# Searching crystals that contain tantalum for a given density

We search 15 crystals that contain tantalum for a density of 5.6 g/cm³, allowing 0.3 g/cm³. The candidates are calculated one after another with PBEsol, using GPAW 26.7.0.

Below, each candidate is listed with its mean atomic mass, which is known beforehand.

```
candidate   structure  mean atomic mass (u)
Hf6TaNbC8        C2/m                 90.06
TaVC2             R3m                 63.98
TaVN2           P-6m2                 64.98
Ti2TaRu3       P4/mmm                 96.65
TiTaGe2          R-3m                 93.52
TaNbS5           I4mm                 62.02
TaMoCS           P3m1                 80.24
Ta2VMoC4         C2/m                 69.60
ZrTaCo4Si4       C2/m                 62.02
TaSiGe             C2                 93.89
ZrTaC2       I4_1/amd                 74.05
Ta8N5          P4/mmm                116.74
TaAl2SbO8          Cm                 40.39
TaVSi2Ge2          C2                 72.22
Ta2Mo3           C2/m                129.95
```

Among crystals that contain tantalum, a higher mean atomic mass mostly goes with a higher density, according to earlier results. We use this to choose the next candidate.

1. The search starts with TaVN2, which gives 11.2 g/cm³.
2. To bring the value down, we pick a crystal whose mean atomic mass is lower: TaAl2SbO8, at 40.39 u. The result is 5.7 g/cm³.

Its value matches the target of 5.6 g/cm³ within the tolerance, and the search stops after two runs.